Which of the 8 crystals that contain gallium has an effective hole mass of 1.548 mₑ, to within 0.060 mₑ? Calculations with LDA in GPAW answer this, taking one candidate at a time. Crystal structures were relaxed beforehand with r2SCAN.

Earlier calculations give the following values of minimum direct gap for the candidates.

| candidate | structure | minimum direct gap (eV) |
|---|---|---|
| Ga3AsP2 | Cm | 0.972 |
| ScGa2InO6 | P-3m1 | 2.311 |
| Ga5As3P2 | Imm2 | 0.809 |
| AlGa4As5 | Cm | 0.577 |
| Al5GaAs6 | Pmm2 | 1.337 |
| AlGa3O6 | R3 | 3.542 |
| Ga2TeS2 | I4_1md | 2.032 |
| GaBiO3 | I4/mcm | 1.472 |

In earlier results for crystals that contain gallium, the effective hole mass mostly rises with the minimum direct gap: a larger minimum direct gap goes with a larger effective hole mass. The candidates are chosen accordingly. Ga5As3P2 is calculated first. Its effective hole mass is 0.127 mₑ. Too low. Next: Ga2TeS2, with a larger minimum direct gap (2.032 eV). Result: 1.533 mₑ. With this result the crystal matches the target of 1.548 mₑ within the tolerance, and the search stops.